Which crystal fits? A target bulk modulus among crystals of space group P4/mmm

There are 14 crystals of space group P4/mmm to choose from. We look for one with a bulk modulus of 190 GPa, within 10 GPa. The bulk modulus is calculated with PBEsol in GPAW, one candidate at a time. The mean nearest-neighbour distance of each candidate was calculated earlier. The next table gives these values.

```
candidate,mean nearest-neighbour distance (Å)
ZrNbCN,2.24
TiVC2,2.10
TaVC2,2.15
Al2PtW,2.66
HgPd,2.84
Ga2PdPt,2.66
CdSnS2,2.77
K2LiInCl6,2.63
Mg4SiSn,2.80
Cs3I2Br,3.81
Rb4HCl3,3.15
YSc2N3,2.25
CsPbBr2Cl,3.11
Al2CuRh,2.57
```

Among crystals of space group P4/mmm, a larger mean nearest-neighbour distance mostly goes with a lower bulk modulus. This is known from earlier results. It guides the choice of candidates.

We begin with Al2CuRh, which gives 164 GPa.

This is too low. So we pick a crystal with a smaller mean nearest-neighbour distance: YSc2N3, with 2.25 Å. It gives 193 GPa.

The result is close enough to the target. This crystal is the answer.